The aim was to identify, among 14 films with (001) faces that contain oxygen, a crystal whose electron affinity equals 6.7 eV to within 0.2 eV. Calculations at the PBE level were run with CP2K for one candidate at a time. The crystal structures had been relaxed beforehand with PBEsol. Values of band gap from earlier calculations are collected below for all candidates.

| candidate | crystal structure | film | band gap (eV) |
|---|---|---|---|
| MgTi2O5(001) | Cmcm | 5.0 Å | 2.75 |
| MoPbO4(001) | I4_1/a | 6.0 Å | 3.00 |
| MnWO4(001) | P2/c | 10.0 Å | 1.08 |
| HfO2(001) | rutile | 6.4 Å | 4.30 |
| SnO2(001) | Pa-3 | 7.7 Å | 0.71 |
| ScAlO3(001) | Pnma | 4.9 Å | 3.38 |
| BiVO4(001) | I4_1/a | 8.7 Å | 1.87 |
| CaMgO4(001) | P2_1/c | 7.8 Å | 3.08 |
| LaLuO3(001) | Pnma | 11.6 Å | 2.99 |
| Al2SiO5(001) | Cmcm | 4.5 Å | 2.80 |
| Ag2CO3(001) | P2_1/m | 14.8 Å | 0.86 |
| Hf2SO3(001) | – | 10 Å, S at the surface | 2.72 |
| Ba2SnO4(001) | – | 13 Å, Ba at the surface | 2.39 |
| LiAlO2(001) | P4_12_12 | 6.3 Å | 3.86 |

Among films with (001) faces that contain oxygen, a larger band gap has mostly been found together with a smaller electron affinity in earlier results. The choice of the next candidate is guided by this.

The first candidate was LiAlO2(001), for which an electron affinity of 2.6 eV was obtained. Since the last result was too low, a candidate with a smaller band gap was taken. For MnWO4(001) (1.08 eV), 4.3 eV was obtained. The value falls short of the target. Accordingly, SnO2(001), whose band gap is smaller at 0.71 eV, was calculated next and yielded 6.7 eV. This crystal is therefore the one that was sought, and the search is ended.